At which pressure does the density of CaTi2PbO6 (P4/mmm) come to 6.12 g/cm³, within 0.01 g/cm³? Runs with PBE in VASP were made to find out. Only the settings 0, 1.5, 3 and 4.5 GPa were available for the runs.

A first run at 0 GPa gave 6.02 g/cm³. With the value so far too low, the search moved to the side indicated by the physics, because pressure raises the density. The run at 1.5 GPa gave 6.07 g/cm³. A linear estimate from the last two runs put the target at about 3.0 GPa. The run was made at 3 GPa, the nearest available, and gave 6.12 g/cm³. This was within the tolerance, and the search ended after three runs.